**The uniaxial strain along z at which SiC (zinc blende) reaches a target pressure**

The aim is to find the uniaxial strain along z at which the pressure of SiC (zinc blende) reaches 2.3 GPa, to within 0.4 GPa. This is determined from calculations with PBEsol in the unnamed code. Runs can be carried out at -3, -2.5, -2, -1.5, -1, -0.5, +0.5, +1, +1.5, +2.5 and +3 %, and nowhere in between.

The first run, at +1.5 %, gives -3.2 GPa.

At this stage the result is too low. It is known that stretching a crystal lowers the pressure in it, so the search moved to -1.5 %, which gave 3.4 GPa.

A linear estimate from the last two runs puts the target at roughly -1.00 %. The closest setting available is -1 %, and it gives 2.3 GPa.

The result is within the tolerance, and no further runs are needed.